### Selection from crystals with the half-Heusler structure by Debye temperature

Calculations with MACE-MPA-0 in MACE 0.3.16 were used to find, among 14 crystals with the half-Heusler structure, one whose Debye temperature is 182 K, within 10 K. One candidate was calculated at a time. The table below gives the volume per atom for each candidate, as obtained in earlier calculations.

```
candidate  volume per atom (Å³)
TiFeTe                   16.348
CePdSn                   25.869
NiReSb                   16.896
TiVSi                    17.452
ZnAlAu                   18.710
GdAuSn                   26.057
LiInSi                   20.385
ZrCoAs                   16.602
LiInGe                   21.527
ScPdSb                   21.519
LaPtBi                   27.927
LiInSn                   25.849
VNiSi                    13.718
RuMoSi                   16.577
```

The candidates were chosen with the help of earlier results for crystals with the half-Heusler structure, in which a larger volume per atom mostly goes together with a lower Debye temperature.

The first candidate taken was NiReSb, and its Debye temperature came out as 194 K. The result exceeded the target, and TiVSi, whose volume per atom was 17.452 Å³, was chosen for its larger volume per atom. It gave 259 K. The rule of thumb did not hold for TiVSi: its result lies further from the target. So more than the volume per atom counts, and further candidates were calculated. To bring the result down, LiInSi was taken next, as its volume per atom of 20.385 Å³ is larger. It gave 314 K. For LiInSi, the result went the wrong way, which shows that the volume per atom does not decide everything. The search was continued from there. To bring the result down, GdAuSn was taken next, as its volume per atom of 26.057 Å³ is larger. It gave 214 K. The last two results, joined by a straight line, reach the target at a volume per atom of about 27.872 Å³. The candidate nearest to this, LaPtBi (27.927 Å³), gave 188 K. The target of 182 K is met within the tolerance, so this crystal is the one that was sought.